Task: pick out, from 9 films with (010) faces, one with an electron affinity of 1.405 eV (within 0.100 eV). The electron affinity comes from PBEsol runs in Quantum ESPRESSO, one crystal per run. The table shows the band gap for every candidate, taken from earlier calculations.

\begin{tabular}{lrrr}
\hline
candidate & crystal structure & film & band gap (eV) \\
\hline
KHS(010) & P2\_1/m & 4.9 Å & 3.2 \\
HfGeO4(010) & P2\_1/m & 3.9 Å & 4.5 \\
GaAl3N4(010) & Cm & 7.8 Å & 2.4 \\
Al2B3P5(010) & Cm & 3.4 Å & 1.5 \\
BaSn2PbS4(010) & C2/m & 4.2 Å & 1.9 \\
AlB3PN3(010) & Cm & 5.6 Å & 1.6 \\
RbK5Cl6(010) & C2/m & 20.0 Å & 4.4 \\
AgBiO2(010) & C2/m & 7.1 Å & 1.7 \\
Al2In2AsN3(010) & Cm & 8.8 Å & 0.6 \\
\hline
\end{tabular}

Among films with (010) faces, a larger band gap mostly goes with a smaller electron affinity. We use this to choose the next candidate. We begin with BaSn2PbS4(010). It gives 2.450 eV. Too high. The next candidate should have a larger band gap. We take KHS(010) (3.2 eV), which gives 1.829 eV. A straight line through the last two results puts the target at a band gap of about 4.1 eV. Of the candidates left, RbK5Cl6(010) comes nearest, at 4.4 eV, and it gave 1.429 eV. So this crystal is the one sought. We stop here.